A crystal with a volume per atom of 11.87 Å³, within 0.40 Å³, is sought among 12 crystals of four elements. One candidate at a time is calculated with PBEsol in VASP 6.6.1. The candidates and their known mean atomic masses are listed below.

```
candidate	structure	mean atomic mass (u)
ZrHfTiN3	P2_1/m	60
Ba2FeSnO6	Pmmm	55
CaNb2PbO6	P4mm	53
Y6ScGaN8	R-3m	48
Cu2AgSbS4	I-42m	61
CeBiS2O	P4/nmm	86
MgZnCd2O4	Pmma	47
ScAl2In3N6	P3m1	44
Ba3NbAlO7	I4mm	54
Ga4SbAsP2	Pmm2	67
Zn3CuSbO6	R-3c	43
Mg3Zn4Cd2Se9	Cm	71
```

Earlier results are available for crystals of four elements. They show that the volume per atom mostly rises with the mean atomic mass, so a higher mean atomic mass points to a larger volume per atom. This guides the selection.

The search starts with CeBiS2O, which gives 20.95 Å³.

Since the value is too high, Cu2AgSbS4 is taken next for its lower mean atomic mass of 61 u. The result is 20.29 Å³.

Too high a result calls for a lower mean atomic mass. The candidate Zn3CuSbO6, at 43 u, gives 12.07 Å³.

This value is within the tolerance. The search ends with this crystal, after three runs.